Tuning the minimum direct gap of HgAsI2N (Amm2) by pressure

The aim was to find the pressure at which HgAsI2N (Amm2) has a minimum direct gap of 1.150 eV, to within 0.020 eV, using rev-vdW-DF2 calculations in Quantum ESPRESSO 7.5. Calculations are available only at 0, 1.5, 3 and 6 GPa, so the answer is limited to these settings.

Starting at 0 GPa, we obtain 1.239 eV. With the first run at an extreme setting giving too high a value, there was only one way to go, and 1.5 GPa was run next, giving 1.160 eV. With this the target of 1.150 eV is met within the tolerance, and the search is complete.